This search targets a density of 5.90 g/cm³ (within 0.01 g/cm³) for SrZn2Ge2 (I4/mmm), varying the pressure. All runs use MACE-MPA-0 in MACE 0.3.16. Runs can be performed at 0, 0.5, 1 and 1.5 GPa, but not at any intermediate setting.

A first run at 1.5 GPa gives 5.94 g/cm³. So far the value is too high. We know that pressure raises the density, so the search continues with 0.5 GPa and obtains 5.85 g/cm³. A straight line through the last two runs reaches the target at about 1.06 GPa. The nearest available setting, 1 GPa, gives 5.90 g/cm³. This matches the target of 5.90 g/cm³ within the tolerance, so the search ends.